## Screening of crystals that contain oxygen by density

A density of 3.4 g/cm³, within 0.2 g/cm³, is the target of this search among 15 crystals that contain oxygen. For each candidate, the density is obtained from a separate r2SCAN+D3(BJ)-ATM calculation in the unnamed code.

The candidates are listed below together with their mean atomic mass, which is known beforehand.

| candidate | mean atomic mass (u) |
|---|---|
| HfSiO4 (P-6m2) | 45.1 |
| K2La2Zr3SnO12 (I4mm) | 47.0 |
| ZrHfO4 (P2/c) | 55.6 |
| Ba3ZrTi2O9 (Amm2) | 49.5 |
| HgO (P3_221) | 108.3 |
| Bi3Te2O (P-3m1) | 149.7 |
| ZnGa2O4 (spinel) | 38.4 |
| Mg2Zn2SiSnO8 (Imm2) | 32.4 |
| CdBiBrO2 (P2_1/m) | 86.7 |
| H5SeC9ClO (P-1) | 14.3 |
| Al2SiGeO7 (Cm) | 24.2 |
| CaZnC2O6 (R-3) | 22.5 |
| SrTiO3 (P4mm) | 36.7 |
| TaAlO4 (C2/m) | 45.3 |
| W2Se3O3 (Cmm2) | 81.6 |

For crystals that contain oxygen, it is known from earlier results that a higher mean atomic mass is mostly accompanied by a higher density. This trend is used to select the next candidate.

As the first candidate, ZnGa2O4 is calculated, and its density comes out as 6.2 g/cm³. A lower mean atomic mass is sought in the next candidate because the last result lies above the target. This leads to H5SeC9ClO, with 14.3 u, which gives 2.1 g/cm³. A linear estimate from the last two results places the target near a mean atomic mass of 21.9 u. The closest remaining candidate is CaZnC2O6, at 22.5 u, which yields 3.5 g/cm³. The target is thereby met within the tolerance, and this crystal is taken as the one looked for.